We search 13 crystals of three elements for a volume per atom of 13.7 Å³ within 0.7 Å³. The volume per atom of each candidate is calculated separately with PBEsol in VASP. The candidates and their known mean atomic masses are listed below.

\begin{tabular}{lr}
\hline
candidate & mean atomic mass (u) \\
\hline
TiNbS4 (R-3m) & 44.84 \\
Al6SbN5 (P3m1) & 29.47 \\
FeNiSn2 (P6/mmm) & 87.99 \\
Sc2AlN3 (I-4m2) & 26.49 \\
Li5Cl2F3 (R-3m) & 16.26 \\
Sr3Cd2O5 (Immm) & 56.77 \\
MgHg4Se5 (I-4m2) & 122.15 \\
ZnCuTe2 (P4/mmm) & 96.03 \\
Sn4Te3Se (Pm-3m) & 117.08 \\
Hf4CN3 (Cmmm) & 96.00 \\
Ti7CoSi8 (Pm) & 38.67 \\
FeCo6Ni (Pm) & 58.52 \\
Ni3Si2Ge (P2\_1/m) & 50.81 \\
\hline
\end{tabular}

The choice of candidates is guided by earlier results for crystals of three elements. In these, the volume per atom is mostly larger when the mean atomic mass is higher.

For Sn4Te3Se, the first candidate, the volume per atom is 29.8 Å³. Since the value is too high, Sc2AlN3 is taken next for its lower mean atomic mass of 26.49 u. The result is 12.9 Å³. A linear estimate from the last two results places the target near a mean atomic mass of 30.78 u. The closest remaining candidate is Al6SbN5, at 29.47 u, which gives 12.8 Å³. Against expectation, the result for Al6SbN5 is further from the target. The mean atomic mass gives only a rough guide. Since the value is too low, TiNbS4 is taken next for its higher mean atomic mass of 44.84 u. The result is 15.9 Å³. A straight line through the last two results puts the target at a mean atomic mass of about 33.93 u. Of the remaining candidates, Ti7CoSi8 comes nearest, with 38.67 u. It gives 14.1 Å³. The result agrees with the target of 13.7 Å³ within the tolerance. This crystal is the one looked for.